Target for HfSiC2 (P6_3mc): band gap of 1.224 eV, tolerance 0.020 eV. The setting varied is strain along [11-20] under uniaxial stress. Calculations use PBEsol in VASP. We can compute at -3, -1.5, 0, +1.5 and +3 %, and at no setting in between.

Starting at -3 %: 0.787 eV. Starting at an end of the range gave a value that was too low. That leaves settings on one side only. The next run uses -1.5 % and gives 0.910 eV. Drawing a line through the last two results gives about +2.3 %. At +3 % the result is 1.237 eV. That meets the target of 1.224 eV within tolerance. Search closed after three runs.